# Screening of crystals of space group Cm for a given Debye temperature

Candidates are taken from 13 crystals of space group Cm and calculated one by one with MACE at the MACE-MPA-0 level, until one has a Debye temperature within 10.00 K of 198.88 K. Mean atomic mass is already known for each candidate:

| candidate | mean atomic mass (u) |
|---|---|
| Si4Ge4SnPb3 | 95.3 |
| YAl2Ga4InN8 | 40.5 |
| FeCo3B4 | 34.5 |
| Ge7C | 65.1 |
| AlGaInAs3 | 72.7 |
| ZnCdSn2O6 | 51.1 |
| Al2InAs3 | 65.6 |
| Al2GaInSe6 | 71.2 |
| Ba3Ti2SnO9 | 51.4 |
| ZrHf2TiN4 | 69.0 |
| ZnCdCu2O4 | 46.1 |
| TiNb2Mo5 | 89.2 |
| GaIn2AsP2 | 72.7 |

For crystals of space group Cm, earlier results indicate that the Debye temperature is mostly lower where the mean atomic mass is higher. Candidates are selected accordingly.

First calculated: Ge7C, with a Debye temperature of 303.20 K. This is too high, so a crystal with a higher mean atomic mass is next: AlGaInAs3, with 72.7 u. It gives 267.74 K. Linear estimate from the last two results: mean atomic mass ≈ 87.5 u. Nearest remaining candidate: TiNb2Mo5 (89.2 u), result 392.55 K. For TiNb2Mo5, the deviation from the target increased despite the trend in mean atomic mass. The rule of thumb does not hold in every case. Since the value is above the target, Si4Ge4SnPb3 is chosen for its higher mean atomic mass (95.3 u). Result: 201.18 K. The result matches 198.88 K, so this crystal is the one sought. The search ends after four runs.